Which of 10 crystals of space group P3m1 has a maximum zone-centre phonon frequency without LO shift of 239.51 cm⁻¹, within 20.00 cm⁻¹? I worked through them one at a time with MACE-MPA-0 calculations in MACE.

The table below lists the mean nearest-neighbour distance of every candidate, as known from earlier calculations.

| candidate | mean nearest-neighbour distance (Å) |
|---|---|
| CoCuPt | 2.57 |
| Zn6Cd2Se3S5 | 2.42 |
| LaLu2ScO6 | 2.22 |
| V3CrMoN5 | 2.07 |
| Fe2NiMo2Si4 | 2.34 |
| In3SbAsP | 2.67 |
| LaY2AlO6 | 2.20 |
| Si3Ge2PbC2 | 2.21 |
| Fe2NiCu | 2.53 |
| MgZn5Se6 | 2.50 |

Earlier results for crystals of space group P3m1 suggest that the maximum zone-centre phonon frequency without LO shift is mostly lower when the mean nearest-neighbour distance is larger. That guided my choice. The first run, on Fe2NiMo2Si4, gives 273.93 cm⁻¹. Since the value is too high, the next choice is Zn6Cd2Se3S5, whose mean nearest-neighbour distance is larger at 2.42 Å. The result is 308.12 cm⁻¹. That result for Zn6Cd2Se3S5 goes against the trend, so the mean nearest-neighbour distance alone doesn't decide it. I continued from this point. With the value too high, the next candidate is MgZn5Se6, with a larger mean nearest-neighbour distance (2.50 Å). It yields 301.76 cm⁻¹. This is too high, so a crystal with a larger mean nearest-neighbour distance is next: CoCuPt, with 2.57 Å. It gives 233.71 cm⁻¹. So this crystal is the answer, after four runs.